**ScAlO3 (R3m): adjusting the strain along [11-20] under uniaxial stress to set the transverse strain**

The task is to find the strain along [11-20] under uniaxial stress that gives ScAlO3 (R3m) a transverse strain of 0.642 % within 0.070 %. Each run is a PBEsol calculation in VASP. We can run the calculations at -2, -1, +1 and +2 % and at no other setting.

A first calculation at -1 % returns 0.326 %. So far the value is too low. The next setting follows from the fact that a crystal that is stretched in one direction usually shrinks across it, which points to -2 %. Its result is 0.647 %. The value is acceptably close to 0.642 %, so no further runs are needed.